At what share of Mo replaced by W does the electron affinity of MoTe2 (single layer) reach 3.486 eV, to within 0.009 eV? We answer this with calculations using LAK in VASP. It should be borne in mind that the atomic positions and cell shapes come from a prior relaxation with PBEsol. The calculations can be carried out only at the following settings: 0, 33.3, 66.7 and 100 %.

Starting at 33.3 %, the result is 3.461 eV. The result falls short of the target, and one run gives no sense of direction, so the next trial is at 100 %. It returns 3.235 eV. This was a step in the wrong direction. A run at 0 %, on the other side, returns 3.483 eV. This lies within the tolerance, so we are finished after three runs.

For reference, the following table gathers every run made in this exercise, in the order performed.

| share replaced (%) | electron affinity (eV) |
|---|---|
| 33.3 | 3.461 |
| 100 | 3.235 |
| 0 | 3.483 |